### Selecting from crystals that contain oxygen by minimum direct gap

This brief records a search among 14 crystals that contain oxygen for a minimum direct gap of 4.94 eV (tolerance 0.20 eV). Each candidate is calculated in turn with GPAW at the PBE0@PBE level. The geometries were not optimised in these runs but taken from relaxations performed with PBEsol. The mean atomic mass of each candidate is already known and is listed below.

\begin{tabular}{lr}
\hline
candidate & mean atomic mass (u) \\
\hline
SrSn2PbO6 (P4/mmm) & 62.82 \\
CsLiNb2O6 (R32) & 42.17 \\
ZnO (wurtzite) & 40.69 \\
MgCdC2O6 (R-3) & 25.67 \\
ZrSO (P-4m2) & 46.43 \\
Na3TaNb2O9 (Amm2) & 38.65 \\
NbPb2SbO6 (Amm2) & 72.51 \\
GaInO3 (R-3) & 46.51 \\
CaMgC2O6 (R-3) & 18.44 \\
GeO2 (rutile) & 34.88 \\
AlPO4 (C222\_1) & 20.33 \\
Zn2CdO3 (Imm2) & 48.53 \\
SiGe3O8 (C2) & 31.16 \\
Li8ZrO6 (R-3) & 16.18 \\
\hline
\end{tabular}

For crystals that contain oxygen, previous results indicate that the minimum direct gap is mostly smaller where the mean atomic mass is higher. The choice of candidates is guided accordingly.

The first result, for NbPb2SbO6, is 2.21 eV.

The value lies below the target. Moving to a lower mean atomic mass, the next choice is Zn2CdO3 (mean atomic mass: 48.53 u), with the result 2.39 eV.

The last value being too low, SiGe3O8 follows, with a lower mean atomic mass of 31.16 u. It returns 6.46 eV.

Drawing a straight line through the last two points gives a mean atomic mass of approximately 37.65 u. Among the candidates not yet calculated, Na3TaNb2O9 (38.65 u) is nearest, and it gives 5.11 eV.

With this result inside the tolerance, the crystal is identified and the search stops.